Screening crystals of space group Immm that contain oxygen for a specified effective hole mass

One candidate at a time, the effective hole mass of 10 crystals of space group Immm that contain oxygen is calculated with PBE in Quantum ESPRESSO until one comes to 0.954 mₑ, within 0.030 mₑ.

The minimum direct gap of each candidate is known from previous calculations:

| candidate | minimum direct gap (eV) |
|---|---|
| TiSi2SnO8 | 1.933 |
| TiSn3O8 | 1.721 |
| CsO | 1.772 |
| TiSi3O8 | 1.772 |
| Hf2GeSnO8 | 1.886 |
| ZrHf3O8 | 3.778 |
| TiGe3O8 | 1.631 |
| NaO | 2.118 |
| La3Si2N3O4 | 1.487 |
| SiGe3O8 | 1.947 |

Trend from earlier results, limited to crystals of space group Immm that contain oxygen: larger minimum direct gap, mostly larger effective hole mass. Candidates are picked accordingly.

The first candidate is TiGe3O8, with a calculated effective hole mass of 1.546 mₑ. To bring the value down, La3Si2N3O4 is taken next, with a smaller minimum direct gap of 1.487 eV. It gives 0.947 mₑ. This crystal meets the criterion, so no further candidates are checked.